## Finding the strain along [010] under uniaxial stress that gives ZrTiO4 (Pmma) a target transverse strain

Using rigid-ion Morse in LAMMPS 22 Jul 2025, the strain along [010] under uniaxial stress was adjusted from run to run to bring the transverse strain of ZrTiO4 (Pmma) to −0.36 %, within 0.04 %. The available settings are limited to -1.5, -0.75, +0.75 and +1.5 %.

At −1.5 %, the starting point, the result is 0.42 %. The value so far is too high. Since a crystal that is stretched in one direction usually shrinks across it, the next run used +0.75 %, which gave −0.20 %. Drawing a straight line through the last two results puts the target near +1.33 %. At +1.5 %, the nearest setting available, the value is −0.38 %. This is within the tolerance of the target, so the search ends here.

Each run mentioned above appears in the table that follows, listed in the order in which it was carried out.

```
strain (%),transverse strain (%)
-1.5,0.42
0.75,-0.20
1.5,-0.38
```